Question: at what biaxial strain in the (110) plane is the strain normal to the plane of ZnGeP2 (I-42d) equal to -0.483 %, within 0.050 %? Method: r2SCAN calculations with the unnamed plane-wave code. Keep in mind that runs can be done at -1, -0.5, +0.5 and +1 % and nowhere in between.

The search begins at -0.5 %, which gives 0.263 %. Because a crystal that is stretched in a plane usually gets thinner across it, a value that is too high points to +0.5 %. That run gives -0.253 %.

A linear estimate from the last two runs points to about +0.95 %, so we run at +1 %, the closest setting, and get -0.492 %. This is within the tolerance, so the search stops here.